To find the biaxial strain in the (010) plane at which the band gap of Al2InN3 (Cm) comes to 1.17 eV, give or take 0.02 eV, I did a series of PBEsol runs in GPAW 26.7.0. Runs are possible at 0, +1, +2 and +3 % and at no other settings.

I began with 0 % and got 1.62 eV.

Since the starting setting was already an extreme one and the result was too high, I could only move in one direction. The next run, with +1 %, gives 1.48 eV.

By a straight line through the two latest results the target lies at about +3.2 %. At +3 %, the closest available, I get 1.18 eV.

This lies within the tolerance, which ends the search after three runs.